The ionisation energy of Si3Sn (R3m) is to be brought to 5.213 eV, within 0.020 eV, by adjusting the thickness of a hydrogen-capped film with (11-20) faces. All runs use HSEsol in the unnamed code. All calculations start from geometries previously relaxed with PBE. Calculations are available only at the following settings: 6.1, 8.1, 10.2 and 12.2 Å.

At 8.1 Å, the initial calculation yields 5.048 eV. The first value lies below the target. To determine which way to proceed, a second calculation is made at 12.2 Å, giving 4.873 eV. The change moved away from the target. The next run is therefore made on the opposite side, at 6.1 Å, and yields 5.225 eV. This meets the target within the tolerance. The search concludes after three runs.